Calculations with SevenNet-0+D3(BJ) in SevenNet 0.13.0 are used to find the strain along [110] under uniaxial stress at which NbAlPb2O6 (Fm-3m) has a volume per atom of 12.414 Å³, to within 0.009 Å³. Calculations are available for -1.2, 0, +1.2 and +2.4 % only.

A first run at -1.2 % gives 12.223 Å³. It is known that stretching a crystal usually gives it more volume. As the current value is too low, 0 % is run next and gives 12.282 Å³. From the last two runs, a straight line suggests about +2.7 %. The closest setting available is +2.4 %, which yields 12.409 Å³. This result lies within the tolerance, so no further runs are made.